The question is at which biaxial strain in the (001) plane the minimum direct gap of AuI (P4_2/ncm) reaches 3.37 eV, within 0.02 eV. Calculations with PBE0 in PySCF 2.15.1 answer it. The geometries come from an earlier relaxation with PBE+D3(BJ), a separate method. The available settings are limited to 0, +1.5, +3 and +4.5 %.

A first calculation at 0 % yields 3.02 eV.

The first run was made at a setting at one end of the range, and its value was too low, so only settings on one side remain. The next run therefore uses +1.5 %, which gives 3.19 eV.

A linear estimate from the last two runs puts the target near +3.1 %. The closest setting that can be used is +3 %. The run there gives 3.29 eV.

Drawing a straight line through the last two results gives about +4.2 % for the target. The nearest setting available is +4.5 %. It yields 3.38 eV.

This is within the tolerance of the target. The search stops here.